**Locating a target volume per atom for GaCuTeS (I2_12_12_1) by varying the biaxial strain in the (010) plane**

The question is at which biaxial strain in the (010) plane the volume per atom of GaCuTeS (I2_12_12_1) reaches 23.17 Å³, to within 0.03 Å³. Calculations with VASP at the PBE level are used to answer it. Calculations are, however, available only at -2.4, -1.6, -0.8 and 0 %, so the answer must be drawn from these settings alone.

The calculation at -0.8 % returns 23.34 Å³. -1.6 % is the setting taken next. The reasoning is straightforward: the value is at present too high, and stretching a crystal usually gives it more volume. At -1.6 % the calculation gives 23.17 Å³. The target of 23.17 Å³ is reached at -1.6 %, with a value of 23.17 Å³, after two runs.